Finding the pressure at which Th2P2SeS (P2_1/m) reaches a given mean nearest-neighbour distance

I looked for the pressure at which the mean nearest-neighbour distance of Th2P2SeS (P2_1/m) comes to 2.8174 Å, within 0.0010 Å, using PBEsol in the unnamed plane-wave code. Settings other than 0, 1, 2, 3 and 4 GPa cannot be run.

The first run, at 0 GPa, gives 2.8314 Å.

The value so far is too high. Since pressure usually brings the atoms closer together, the next run was 2 GPa, which gave 2.8169 Å.

That is close enough to 2.8174 Å, so no further runs are needed.